**Finding the share of S replaced by Se that gives CdS (zinc blende) a chosen transverse speed of sound**

Which share of S replaced by Se brings the transverse speed of sound of CdS (zinc blende) to 1.667 km/s, give or take 0.010 km/s? Runs with PBEsol in VASP settle it. The available runs cover 0, 25, 50, 75 and 100 % and nothing in between.

A first run at 75 % returns 1.691 km/s. That is too high, and a single run does not show which way to go, so a second run follows at 25 %. It gives 1.839 km/s.

That step went the wrong way, so the next run lies on the other side, at 100 %. It gives 1.667 km/s. The value meets the target of 1.667 km/s within the tolerance. The search is complete after three runs.